**Matching a given density among crystals that contain niobium**

The aim is to find which of 12 crystals that contain niobium has a density of 4.29 g/cm³, within 0.10 g/cm³. The density is calculated for one candidate at a time with HSE06 in VASP 6.6.1.

The candidates and their known mean atomic mass are listed below.

| candidate | mean atomic mass (u) |
|---|---|
| KNbS3 (cubic perovskite) | 46 |
| NbAl3 (I4/mmm) | 43 |
| Nb4Co4Si3Ge (P-43m) | 64 |
| Ca2NbAlO6 (Fm-3m) | 30 |
| NaNbO3 (P4mm) | 33 |
| NbN (WC type) | 53 |
| BaSrScNbO6 (R3) | 46 |
| NbCoSi (half-Heusler) | 60 |
| KNaNb2O6 (Pmma) | 34 |
| KNaNb2O6 (P4/mmm) | 34 |
| NbAlO4 (P2_12_12) | 31 |
| CaNbNO2 (P4mm) | 36 |

In selecting candidates, use was made of the observation that crystals that contain niobium with a higher mean atomic mass mostly have a higher density, according to earlier results.

For the first candidate, Nb4Co4Si3Ge, the density comes out as 7.31 g/cm³. The value exceeds the target. The next candidate therefore has a lower mean atomic mass: NbAl3, at 43 u, which gives 4.60 g/cm³. To lower the result, a candidate with a lower mean atomic mass is selected: CaNbNO2 (36 u), giving 4.35 g/cm³. As the result lies within the tolerance, the search ended with this crystal.